Looking through crystals that contain indium for a crystal of the right minimum direct gap

Here the search is over 9 crystals that contain indium for a minimum direct gap of 1.89 eV, allowing 0.06 eV. The calculations are done one at a time with PBE in VASP 6.6.1. Before these calculations, the structures had been relaxed with a different method, LDA. As a guide, the mean atomic mass of all candidates is listed here.

| candidate | structure | mean atomic mass (u) |
|---|---|---|
| Al4InBN6 | P3m1 | 26.47 |
| Sc3AlInN5 | R3m | 34.67 |
| GaInN2 | Pmn2_1 | 53.14 |
| InAsO4 | Cmcm | 42.29 |
| InP | wurtzite | 72.90 |
| YScInN3 | C2/m | 48.45 |
| InCuTe2 | P-4m2 | 108.39 |
| InCuTe2 | I-42d | 108.39 |
| ScGaInN3 | C2/m | 45.25 |

Earlier results show that, for crystals that contain indium, those with a higher mean atomic mass mostly have a smaller minimum direct gap. The choice of candidates follows this. The first candidate, InAsO4, gives 2.08 eV. This is too high. Going to a higher mean atomic mass leads to YScInN3, at 48.45 u, which gives 1.06 eV. Drawing a straight line through the last two points, the target corresponds to a mean atomic mass near 43.44 u. The nearest remaining crystal is ScGaInN3 (45.25 u), which gives 1.88 eV. With this result the crystal counts as a match for 1.89 eV, and no further candidates need to be checked.